# Finding the biaxial strain in the (0001) plane that gives BaAl2B2O7 (R32) a target mean nearest-neighbour distance

At which biaxial strain in the (0001) plane does the mean nearest-neighbour distance of BaAl2B2O7 (R32) come to 1.569 Å, within 0.001 Å? We answer this with calculations using PBEsol in VASP. The setup permits runs at -3, -1.5, 0, +1.5 and +3 %. No intermediate or further settings enter the calculation.

Starting at +1.5 %, we find 1.571 Å.
So far the value is too high. We know that stretching a crystal usually moves its atoms apart. The next run therefore uses −1.5 % and returns 1.560 Å.
The runs at −1.5 % and +1.5 % enclose the target. We place the next run at 0 % and get 1.565 Å.
Between the adjacent settings 0 % and +1.5 % the result passes the target of 1.569 Å, but neither value is close enough. The best available is +1.5 %, which gives 1.571 Å. A linear estimate puts the target at about +1.0 %.